# Searching crystals of three elements for a target mean nearest-neighbour distance

We screen 8 crystals of three elements for a mean nearest-neighbour distance of 2.6971 Å, with a tolerance of 0.0100 Å. Each calculation uses PBEsol in CP2K 2026.2 and treats a single candidate. The table below lists the known mean atomic mass of each candidate.

| candidate | structure | mean atomic mass (u) |
|---|---|---|
| LaPtSn | P-62m | 150.9 |
| ZnCdTe2 | R3m | 108.2 |
| CaOs4Sb12 | Im-3 | 133.1 |
| TiNiGe2 | Pmn2_1 | 63.0 |
| Si3Ge4Sn | Amm2 | 61.7 |
| CsTlF3 | cubic perovskite | 78.9 |
| VW2Si6 | C2/m | 65.2 |
| Na3InF6 | Fm-3m | 29.8 |

Previous results on crystals of three elements indicate that the mean nearest-neighbour distance is mostly larger where the mean atomic mass is higher. The search relies on this trend. We start with CsTlF3, which gives 2.5564 Å. The result undershoots. A higher mean atomic mass should help, so we take ZnCdTe2 (108.2 u). It returns 2.6978 Å. It matches 2.6971 Å within the tolerance. The search ends after two runs.